Exercise: the biaxial strain in the (0001) plane that gives Si2Ge2PbC (P3m1) a chosen mean nearest-neighbour distance

Find the biaxial strain in the (0001) plane at which Si2Ge2PbC (P3m1) has a mean nearest-neighbour distance of 2.2516 Å, within 0.0006 Å. The runs use r2SCAN+rVV10 in the unnamed code. The search is restricted to -1.6, -0.8, 0, +0.8 and +1.6 %, since no other settings can be run.

At 0 %, the first run gives 2.2454 Å.

The value is too low. We know that stretching a crystal usually moves its atoms apart, so +1.6 % is the setting to try, and it yields 2.2517 Å.

So the setting sought is +1.6 %, where the value is 2.2517 Å. It took two runs to reach 2.2516 Å.

An interpolation between the runs gives about +1.575 % for exactly 2.2516 Å.